MoP (NiAs type): matching a target Fermi velocity by adjusting the biaxial strain in the (0001) plane

We want to find the biaxial strain in the (0001) plane that brings the Fermi velocity of MoP (NiAs type) to 6.117 ×10⁵ m/s, give or take 0.004 ×10⁵ m/s, using LDA in GPAW 26.7.0. Runs can be done at -2, -1, 0, +1 and +2 %, but not at any setting in between or beyond.

At 0 %, the first result is 6.091 ×10⁵ m/s.
The value is below the target, but one run alone cannot tell us which way to move. A second run at -1 % gives 6.099 ×10⁵ m/s.
The change helped, just not enough, so we push on to -2 %. The result there is 6.116 ×10⁵ m/s.
This result is close enough, so no further runs are needed.